### Searching crystals of space group I-4m2 for a target maximum zone-centre phonon frequency without LO shift

The goal is a crystal with a maximum zone-centre phonon frequency without LO shift of 583.75 cm⁻¹, within 20.00 cm⁻¹. The candidates are 11 crystals of space group I-4m2. We compute them one after another with PBEsol in the unnamed code.

The following table lists the bulk modulus of every candidate from earlier calculations.

```
candidate   bulk modulus (GPa)
Nb4CN2                   290.3
Zr2HfNbN4                287.6
In2CuSbSe2                53.8
Hf4CN2                   229.2
ZrHf2TaN4                297.9
ZnHg4S5                   63.5
ZnGaCuIr                 188.4
In2CuBiSe2                50.1
AlCuRu2                  228.6
In2CuAsSe2                60.1
SrNiAgAs2                 80.7
```

Among crystals of space group I-4m2, those with a higher bulk modulus mostly have a higher maximum zone-centre phonon frequency without LO shift, according to earlier results. The search uses this trend.

1. We compute ZnGaCuIr first and obtain 214.09 cm⁻¹.
2. The value lies below the target, so we move to a higher bulk modulus. ZrHf2TaN4 has 297.9 GPa and gives 572.09 cm⁻¹.

With this result inside the tolerance, the search identifies this crystal and stops.